## How the pressure sets the mean nearest-neighbour distance of Cd2HgSeS2 (P3m1)

Using VASP with PBE, we search for the pressure at which the mean nearest-neighbour distance of Cd2HgSeS2 (P3m1) comes to 2.5835 Å within 0.0020 Å. We can run calculations at 0, 0.5, 1, 1.5 and 2 GPa, and at no other settings.

We start at 0 GPa, which gives 2.6064 Å. So far the value is too high. Since pressure usually brings the atoms closer together, the next run moves to the side that this points to, with 0.5 GPa, and gives 2.5979 Å. A straight line through the last two runs reaches the target at about 1.35 GPa. The nearest available setting is 1.5 GPa, which gives 2.5822 Å. This meets the tolerance, and the search ends here, having taken three runs in total.